Search over pressure for a target density of states near the Fermi level of InTe (rock salt)

Calculations with PW91 in Quantum ESPRESSO are used to find the pressure at which the density of states near the Fermi level of InTe (rock salt) comes to 0.464 states/eV per atom, within 0.005 states/eV per atom. Calculations can be carried out only at the following settings: 0, 2, 4, 6 and 8 GPa.

A first run was made at 0 GPa, giving 0.499 states/eV per atom. The first run was made at an end of the available range, and the value obtained was too high. Only settings on one side therefore remain, and 4 GPa is used next. A value of 0.442 states/eV per atom is obtained. Drawing a straight line through the last two results gives about 2.5 GPa for the target. At 2 GPa, the nearest setting available, 0.467 states/eV per atom was found. The result lies within the tolerance of the target, and no further runs are made. In total, three runs were required.